### In search of the right strain along [100] under uniaxial stress: the density of TiTaCo6 (P4/mmm)

Using PBEsol in VASP, I looked for the strain along [100] under uniaxial stress at which the density of TiTaCo6 (P4/mmm) equals 10.76 g/cm³ to within 0.01 g/cm³. The settings available to me were limited to -3, -1.5, 0, +1.5 and +3 %.

I started at +1.5 % and got 10.71 g/cm³.

So far the value was too low. It is well established that stretching a crystal usually lowers its density, so the next setting to try was 0 %, and it gave 10.76 g/cm³. That result lies within the tolerance, so two runs were all it took.